Locating the share of Mo replaced by Re at which Mo (bcc) attains a prescribed distance to the site's neighbours

Calculations with PET-MAD-S 1.6 in UPET are used to determine the share of Mo replaced by Re at which Mo (bcc) attains a distance to the site's neighbours of 2.7327 Å, to within 0.0001 Å. The calculations, however, can be carried out only at the settings 0, 3.12, 6.25 and 12.5 %, and the answer must therefore be sought among these values.

The first run, at 12.5 %, gives 2.7297 Å. Since the first run used a boundary setting and fell short of the target, there was no choice about the direction in which to proceed. The following run, with 3.12 %, gave 2.7327 Å. This meets the target 2.7327 Å within the tolerance, which concludes the search after two runs.